Results of the band gap search over crystals that contain yttrium

The question was which of 12 crystals that contain yttrium has a band gap of 5.0 eV, within 0.2 eV. I calculated the band gap one candidate at a time with r2SCAN in VASP 6.6.1. From calculations done before, the mean nearest-neighbour distance of each candidate is as follows:

| candidate | mean nearest-neighbour distance (Å) |
|---|---|
| KYZr2O6 (Amm2) | 2.145 |
| Y2SiGeO7 (Cm) | 1.780 |
| YSc5N6 (Cmmm) | 2.243 |
| LaYAl2O6 (R3) | 2.007 |
| NaLiY2S4 (C2/m) | 2.752 |
| YTaGa3Ag3 (P-4m2) | 2.840 |
| Y4As2O3 (P-6m2) | 2.448 |
| Ca2YNbO6 (Cc) | 2.067 |
| YNi (Pnma) | 2.667 |
| Y3AlO6 (R-3) | 2.087 |
| YAlP2 (P3m1) | 2.455 |
| Y3Zn2Ag (P-3m1) | 3.077 |

The guide here was a trend from earlier results for crystals that contain yttrium, in which a larger mean nearest-neighbour distance mostly comes with a smaller band gap.

Starting with Y3Zn2Ag, I got a band gap of 0.0 eV. That is too low, so the next candidate needed a smaller mean nearest-neighbour distance: KYZr2O6, with 2.145 Å. It gave 4.2 eV. A linear estimate from the last two results gives a mean nearest-neighbour distance of about 1.967 Å. The nearest candidate still left was LaYAl2O6 (2.007 Å), which gave 4.6 eV. Drawing a straight line through the last two points suggests a mean nearest-neighbour distance of roughly 1.869 Å. The closest remaining candidate is Y2SiGeO7, at 1.780 Å, which gave 5.1 eV. Since this is within the tolerance, this crystal is the answer, found after four runs.